The target is a band gap of 4.3 eV, with a tolerance of 0.2 eV, and the candidates are 13 crystals that contain magnesium. Their band gap is calculated one by one with r2SCAN in the unnamed code. Earlier calculations provide the mean nearest-neighbour distance of each candidate, and the table below summarises them.

```
candidate    structure  mean nearest-neighbour distance (Å)
MgZnCdTe3         Imm2                                 2.74
Mg5CdS6             Cm                                 2.46
LiLa2MgAg4      P4/mmm                                 3.13
Mg2PN3          Cmc2_1                                 1.78
CaMg5GeSnO2       Amm2                                 2.32
MgScGe        P6_3/mmc                                 2.77
MgCd5Te4Se2       P3m1                                 2.75
Mg2TeSe         P4/mmm                                 2.86
Mg2Zn3CdO6          R3                                 1.98
MgZnSiGeP4         I-4                                 2.32
La3MgO           Pm-3m                                 2.77
Na2Mg2SbP           Cm                                 2.72
Mg2Zr3TiO10         Cm                                 1.98
```

Among crystals that contain magnesium, earlier results show that those with a larger mean nearest-neighbour distance mostly have a smaller band gap. This trend guided the choice of candidates.

Starting with MgZnSiGeP4, the calculated band gap is 1.6 eV. As this is below the target, the next candidate is Mg2PN3, whose mean nearest-neighbour distance of 1.78 Å is smaller. Its calculation yields 4.3 eV. This value meets the target within the tolerance, so this crystal is the one being looked for.